**CoNi2PdSi8 (Cm): choosing the pressure to reach a given volume per atom**

I searched for the pressure at which the calculated volume per atom of CoNi2PdSi8 (Cm) equals 13.52 Å³ within 0.03 Å³. All runs used PET-OMat-S in UPET. I could run the calculations only at the following settings: 0, 1.5, 3 and 6 GPa.

The starting point was 0 GPa, where the value came out as 13.80 Å³.

The last result was too high, and because pressure lowers the volume per atom, the following run used 1.5 GPa. It returned 13.66 Å³.

A straight line through the last two runs reaches the target at about 3.0 GPa. The nearest available setting is 3 GPa, and it gave 13.53 Å³.

With this value inside the tolerance, I ended the search, having made three runs.